Question: which of the 9 crystals of space group Immm has a maximum zone-centre phonon frequency without LO shift of 471 cm⁻¹, within 20 cm⁻¹? I calculate the maximum zone-centre phonon frequency without LO shift with rigid-ion Morse in LAMMPS, one candidate at a time.

From earlier calculations I already have the bulk modulus of each candidate:

```
candidate  bulk modulus (GPa)
Zr3GeO8                260.50
SiSn3O8                226.13
TiSi2GeO8              280.53
Mg4ZnO5                172.24
SrZn2O3                124.65
Si3GeO8                294.63
SrCa2O3                 77.31
BaSr4O5                 70.73
Ca2ZnO3                128.25
```

I go by a trend from earlier results for crystals of space group Immm: the ones with a higher bulk modulus mostly also have a higher maximum zone-centre phonon frequency without LO shift.

The first crystal I calculate is TiSi2GeO8, with a maximum zone-centre phonon frequency without LO shift of 988 cm⁻¹. That is above the target. I move to a lower bulk modulus and take SrCa2O3 (77.31 GPa), which gives 604 cm⁻¹. Since the value is too high, I pick BaSr4O5, whose bulk modulus is lower at 70.73 GPa. Result: 458 cm⁻¹. This is the crystal sought. Search finished after three runs.